I looked for a crystal among 9 sheets that contain tantalum with an energy above the bulk of 0.364 J/m², give or take 0.002 J/m². Each candidate was calculated in turn with r2SCAN+rVV10 in VASP. The mean nearest-neighbour distance of each candidate is already known from earlier calculations, and I list it in the table below.

| candidate | form | mean nearest-neighbour distance (Å) |
|---|---|---|
| TaMoSe4 | single layer | 2.5543 |
| TaWS4 | 2 layers | 2.4254 |
| TaWSeS3 | 2 layers | 2.4439 |
| Ta2ZnS4 | single layer | 2.4766 |
| LuTaSe2S2 | 2 layers | 2.5243 |
| HfTaTe4 | 2 layers | 2.8219 |
| TaS2 | 2 layers | 2.4687 |
| TaMoS4 | single layer | 2.4260 |
| TaW3S8 | 2 layers | 2.4082 |

Among sheets that contain tantalum, a larger mean nearest-neighbour distance has mostly gone with a lower energy above the bulk in earlier results, so I let that guide which candidate to try.

First candidate: TaWSeS3, with 0.393 J/m². Above the target, so I went to a larger mean nearest-neighbour distance. TaMoSe4 (2.5543 Å) gives 0.395 J/m². TaMoSe4 did not follow the rule of thumb and moved away from the target, so mean nearest-neighbour distance alone does not decide it. The search goes on. Since the result is above the target, I picked HfTaTe4, with a larger mean nearest-neighbour distance of 2.8219 Å. Its result is 0.365 J/m². This crystal is the match, and the search is finished after three runs.